The question is which of 9 crystals of three elements has a band gap of 5.257 eV, within 0.200 eV. The band gap is calculated for one candidate at a time with TASK in VASP. The calculations were done on structures that had previously been relaxed with r2SCAN. The table below gives the known mean atomic mass of every candidate.

```
candidate,mean atomic mass (u)
Cd3HgSe4 (Cm),107
ZrTiO4 (Pc),34
LaAlO3 (R-3c),43
LiNbO3 (P4mm),30
Co3PdSi4 (R3),49
SrCoF6 (R-3m),33
BaSrSi (half-Heusler),84
LiAlS2 (I-42d),25
BaNbO3 (cubic perovskite),56
```

For crystals of three elements, earlier results indicate that the band gap is mostly smaller when the mean atomic mass is higher. This trend was applied when selecting candidates. First, BaNbO3 is tried, giving 0.000 eV. The value lies below the target, and a candidate with a lower mean atomic mass is taken: LiAlS2 (25 u), which gives 5.146 eV. This crystal is therefore the one that was sought, and the search ends after two runs.